This section searches 8 crystals of space group P-3m1 that contain sulfur for a volume per atom of 18.68 Å³ within 0.30 Å³, calculating one candidate at a time with PBE in VASP. For all candidates the mean atomic mass is available in advance. It is listed below.

| candidate | mean atomic mass (u) |
|---|---|
| Ag3Bi2AsS6 | 84.1 |
| Zn3Te2S | 80.6 |
| NaCu4S4 | 45.0 |
| Ce2SO2 | 68.9 |
| Na3Bi2PS6 | 59.2 |
| CdPb2S3 | 103.8 |
| Zr2TiS6 | 47.0 |
| MgPb2SeS2 | 97.0 |

For crystals of space group P-3m1 that contain sulfur, previous calculations indicate that the volume per atom is mostly larger where the mean atomic mass is higher. The candidates are selected on this basis.

The first calculation, for MgPb2SeS2, yields a volume per atom of 24.76 Å³.

The value lies above the target. Choosing a lower mean atomic mass, the next candidate is Zr2TiS6 at 47.0 u, giving 18.57 Å³.

The result for Zr2TiS6, 18.57 Å³, meets the target of 18.68 Å³. The search ends after two runs.